The aim was to find the biaxial strain in the (0001) plane at which the mean nearest-neighbour distance of Al2GaN3 (P3m1) reached 1.8898 Å, within 0.0020 Å. Calculations with PBE in VASP 6.6.1 were used to answer this. Calculations could be carried out only at -3, -2, -1 and 0 %.

The search began at 0 %, which gave 1.9117 Å. At this point the result was too high. It is known that stretching a crystal usually moves its atoms apart. The search therefore moved to −1 %, which gave 1.9051 Å. A linear estimate from the last two runs put the target at about −3.3 %, so the next run was made at the nearest available setting, −3 %. It gave 1.8853 Å. The target lay between the results at −3 % and −1 %, so the next run was made at −2 %, between the two. It gave 1.8957 Å. The target of 1.8898 Å fell between the results of −3 % and −2 %, two neighbouring settings, and neither result was within the tolerance. The search therefore ended without a match. Of the two, −3 % came closest, with 1.8853 Å. Interpolating linearly between the two results gave an estimate of about −2.6 % for the target.